This search asks which strain along [111] under uniaxial stress gives ZnO (zinc blende) a mean nearest-neighbour distance of 1.961 Å, within 0.001 Å. The calculations are done with Tersoff in LAMMPS. Runs can be done at -4.5, -3, -1.5 and 0 %, but not at any setting in between or beyond.

At 0 %, the first result is 1.971 Å. Physics helps here: stretching a crystal usually moves its atoms apart. As the current value is too high, we move to -3 %. The result is 1.951 Å. From a straight line through the two latest results, the target should be reached at about -1.5 %. Running at -1.5 %, the nearest option, gives 1.961 Å. That falls close enough to 1.961 Å, and the search is done.